Using vdW-DF3-opt2 in Quantum ESPRESSO, I went through 11 crystals that contain boron one at a time to find one with a band gap of 1.3 eV, allowing 0.1 eV. Here is the mean atomic mass for each candidate, which was known beforehand.

<table>
<tr><th>candidate</th><th>structure</th><th>mean atomic mass (u)</th></tr>
<tr><td>TaB2</td><td>I4_1/amd</td><td>67.5</td></tr>
<tr><td>VB</td><td>Cmcm</td><td>30.9</td></tr>
<tr><td>B4AsN3</td><td>P-43m</td><td>20.0</td></tr>
<tr><td>B4As3N</td><td>P-43m</td><td>35.3</td></tr>
<tr><td>BN</td><td>P6_3/mmc</td><td>12.4</td></tr>
<tr><td>AlBPN</td><td>P3m1</td><td>20.7</td></tr>
<tr><td>MoB</td><td>Cmcm</td><td>53.4</td></tr>
<tr><td>BP</td><td>zinc blende</td><td>20.9</td></tr>
<tr><td>AlBSbN</td><td>P3m1</td><td>43.4</td></tr>
<tr><td>ScBN2</td><td>P3m1</td><td>20.9</td></tr>
<tr><td>BN</td><td>Fmm2</td><td>12.4</td></tr>
</table>

Among crystals that contain boron, earlier results showed mean atomic mass and band gap mostly moving in opposite directions: a higher mean atomic mass usually meant a smaller band gap. This guided the choice.

The first candidate was BN (Fmm2), and its band gap came out as 3.3 eV. Since the value was too high, I went for B4As3N, with a higher mean atomic mass of 35.3 u. It came out at 0.2 eV. From a linear estimate based on the last two results, the target corresponded to a mean atomic mass of roughly 27.2 u. The closest remaining candidate was VB, at 30.9 u, which gave 0.0 eV. The step to VB led away from the target, against expectation, so the mean atomic mass did not tell the whole story. The search continued. Since the value was too low, I went for AlBPN, with a lower mean atomic mass of 20.7 u. It came out at 1.3 eV. The result was within the tolerance, so the search among the crystals ended here after four runs.